### Finding the pressure at which CsKICl (P4/mmm) has a given volume per atom

We want the volume per atom of CsKICl (P4/mmm) to be 45.2 Å³, within 0.2 Å³. The question is which pressure gives this. Calculations with PET-MAD-S 1.6+D3(BJ) in UPET answer it. A calculation is possible at 0, 0.5, 1 and 2 GPa, but at no other setting.

At 0.5 GPa, the first calculation gives 43.7 Å³. The value so far is too low. We know that pressure lowers the volume per atom. So the next setting is 0 GPa, on the side this points to. It gives 45.2 Å³. The result lies within the tolerance. We are done after two runs.